### Volume per atom of BaMgMnO3 (Imm2) and the biaxial strain in the (010) plane required for a given value

At what biaxial strain in the (010) plane does the volume per atom of BaMgMnO3 (Imm2) reach 13.78 Å³, within 0.03 Å³? Calculations with rigid-ion Morse in LAMMPS are used to answer this. The available runs are limited to the settings -3, -2, -1 and 0 %.

The first calculation, at 0 %, yields 13.96 Å³. The search has so far produced a value that is too high. Because stretching a crystal usually gives it more volume, it proceeds to -2 %, where the result is 13.61 Å³.

Linear estimation from the last two runs suggests -1.0 %. Taking the nearest available setting, -1 %, one obtains 13.78 Å³. That result lies within the tolerance, and the search is complete.

The complete sequence of runs is tabulated below.

| strain (%) | volume per atom (Å³) |
|---|---|
| 0 | 13.96 |
| -2 | 13.61 |
| -1 | 13.78 |